The task is to find, among 16 crystals of space group Immm, one whose maximum zone-centre phonon frequency without LO shift is 355.69 cm⁻¹ to within 20.00 cm⁻¹. Each candidate is calculated in turn with SevenNet-0 in SevenNet.

For each candidate, the mean nearest-neighbour distance is known from previous calculations. We list these values first.

```
candidate,mean nearest-neighbour distance (Å)
Sr2PbO3,2.3230
Y2TaAs3O,2.4766
YSc2B2N5,1.8827
Ta2NbC3,2.2334
Sr2MnO3,2.2130
Zr4TiN5,2.2511
ZrHf2O6,2.1985
Rb2NbAsP,2.7973
NiCu2Rh2,2.4610
VW3Si8,2.5893
Ca2ZnF6,2.2598
HfNb2N3,2.1903
Ta2VC3,2.1786
YSc4N5,2.2519
YGa2N3,2.1369
Ti5CN4,2.1259
```

For crystals of space group Immm, earlier results give a useful rule: the mean nearest-neighbour distance and the maximum zone-centre phonon frequency without LO shift mostly move in opposite directions, so a larger mean nearest-neighbour distance points to a lower maximum zone-centre phonon frequency without LO shift. We let this guide the search. We begin with YSc4N5, which gives 632.81 cm⁻¹. To bring the result down, we pick a crystal with a larger mean nearest-neighbour distance, namely VW3Si8 at 2.5893 Å. The calculation gives 366.51 cm⁻¹. This crystal meets the target of 355.69 cm⁻¹ within the tolerance, so it is the one we were looking for. The search took two runs.